The task is to find the uniaxial strain along z at which MoTe2 (P6_3/mmc) has a band gap of 0.64 eV, to within 0.01 eV. The band gap is calculated with PBE+D3(BJ) in the unnamed code. Runs are possible at 0, +0.6, +1.2, +1.8, +2.4 and +3 % and at no other setting.

At 0 %, the first calculation gives 0.60 eV.

Next comes +0.6 %, which gives 0.64 eV. It is chosen because the first run, made at the extreme setting, gave a value that was too low, so only settings on the opposite side are left to try.

No more runs are needed, since this result is within the tolerance of the target.